**Search for a target band gap among crystals that contain hafnium**

Out of 15 crystals that contain hafnium, I wanted one whose band gap came to 5.39 eV within 0.20 eV. I ran rSCAN calculations in VASP 6.6.1, one candidate after another. The structures were not relaxed in these runs, as that had already been done with PBE. Here is the mean atomic mass for each candidate, which was known beforehand.

```
candidate,mean atomic mass (u)
HfSiGe3SnN8 (Pm),46.8
HfPdSi (Pnma),104.3
HfNbCN (R3m),74.4
ZrHf2SnO8 (Pmm2),57.9
ZrHfSi2O8 (P1),37.8
HfTi2SnS8 (C222),54.1
HfSi2PbO8 (I-4m2),47.5
Hf2CrN3 (I4/mmm),75.2
HfSiO4 (P6_3mc),45.1
BaSrHf2O6 (Fm-3m),67.8
MgHfOs2C4 (P4mm),78.9
ScHf2Nb (Pmm2),123.7
Sr2HfTiO6 (Pmm2),49.8
Hf2Pt2SeS7 (Cm),87.5
HfO2 (Pbca),70.2
```

In earlier results for crystals that contain hafnium, the band gap was mostly smaller when the mean atomic mass was higher, which I used to pick the next candidate.

The search began with HfNbCN, for which I got 0.00 eV.

The result fell short, so the next pick was ZrHfSi2O8, which has a lower mean atomic mass (37.8 u). That gave 5.34 eV.

With this crystal inside the tolerance, the search was complete after two runs.